## Screening crystals that contain oxygen for a target band gap

Using PBE+D3(BJ) in GPAW, we calculate the band gap of 11 crystals that contain oxygen in sequence until one reaches 3.8 eV within 0.1 eV. Before the calculations, each crystal structure was relaxed with PBEsol. The following table gives the known mean atomic mass of every candidate.

| candidate | structure | mean atomic mass (u) |
|---|---|---|
| Ga2O3 | R-3c | 37.5 |
| Mg5Cd2O7 | C2/m | 32.7 |
| K2Na2I2O | I4/mmm | 56.3 |
| GaInO3 | I4/mcm | 46.5 |
| SiO2 | P3_221 | 20.0 |
| BaCuSnO4 | I4mm | 54.8 |
| AgSbO2 | C2/m | 65.4 |
| Al4SiSnO10 | Amm2 | 25.9 |
| Si3SnO8 | R3m | 27.6 |
| MgZn3O4 | Amm2 | 35.6 |
| Mg6SO5 | P2/m | 21.5 |

Among crystals that contain oxygen, previous calculations indicate that those with a higher mean atomic mass tend to have a smaller band gap. The search uses this trend. The first candidate is K2Na2I2O, with a band gap of 1.5 eV. The value is too low. Next comes MgZn3O4, with a lower mean atomic mass of 35.6 u, giving 1.3 eV. Against expectation, the value for MgZn3O4 moved away from the target, showing that mean atomic mass is not all that counts. To raise the result, the search moves to a lower mean atomic mass with SiO2 (20.0 u), which gives 5.9 eV. A linear estimate from the last two results places the target near a mean atomic mass of 27.1 u. The closest remaining candidate, Si3SnO8 at 27.6 u, yields 3.2 eV. Linear estimation gives a mean atomic mass of about 25.9 u for the target. Among the candidates left, Al4SiSnO10 lies nearest at 25.9 u, and its result is 3.8 eV. This crystal meets the target of 3.8 eV within the tolerance, so the search stops here.